We now ask at which share of Al replaced by Ga the formation energy of Al2O3 (R-3c) reaches -1.9994 eV/atom, to within 0.0600 eV/atom, and we answer this with calculations using PBEsol in VASP 6.6.1. The calculations, however, can be carried out only at 0, 25, 50, 75 and 100 %, so any answer has to come from among these settings.

We begin at 25 %, where the calculation yields -2.8466 eV/atom.
Since the result is too low and one point does not reveal the direction, we try 75 % next and obtain -2.2509 eV/atom.
Fitting a straight line to the last two points, we expect the target at about 96 %, so the next run is at 100 %, the nearest available setting. It yields -1.9579 eV/atom.
That falls within the tolerance, so no further runs are needed, and the search is complete after three runs.